The biaxial strain in the (001) plane at which GeO2 (Pccn) reaches a given band gap

To find the biaxial strain in the (001) plane at which GeO2 (Pccn) has a band gap of 3.815 eV (within 0.030 eV), calculations were run with r2SCAN using VASP 6.6.1. Within this data set, results can only be looked up at 0, +1.5, +3 and +4.5 %.

At 0 %, the first calculation gives 3.933 eV. The first run used a setting at one end of the available range, and its value came out too high. Only settings on one side of it remain, so the next run uses +3 %. It gives 3.612 eV. A straight line through the last two runs reaches the target at about +1.1 %. The nearest available setting is +1.5 %, which gives 3.801 eV. Since this falls within the tolerance, the search is complete.